### Screening sheets that contain tin for a desired minimum direct gap

Calculations with PBE+D3(BJ) in VASP 6.6.1 are made for one candidate after another, to find which of 11 sheets that contain tin has a minimum direct gap of 1.30 eV within 0.08 eV.

Values of mean nearest-neighbour distance from prior calculations are available for all candidates:

```
candidate,form,mean nearest-neighbour distance (Å)
ZnSn2O3,single layer,2.1065
ZrPtSn2Se8,2 layers,2.5809
Sn3PbO4,single layer,2.2218
Zr2PtSnS8,single layer,2.4721
ZrSnN2Cl2,2 layers,2.3160
Sn3SeS5,3 layers,2.5953
HgSnTeSe,single layer,2.7855
ZrSn2Se6,2 layers,2.7038
PtSn2Se4S2,single layer,2.5428
Pt2Sn2SeS7,2 layers,2.4578
GeSn2Se4S2,2 layers,2.5836
```

For sheets that contain tin, previous results indicate that the minimum direct gap is mostly smaller where the mean nearest-neighbour distance is larger. Candidates are chosen accordingly.

The calculation for Sn3PbO4, the first candidate, gives a minimum direct gap of 2.77 eV. The value lies above the target. The next candidate has a larger mean nearest-neighbour distance: Sn3SeS5, at 2.5953 Å, which gives 1.28 eV. This crystal fulfils the requirement. No further candidates are examined.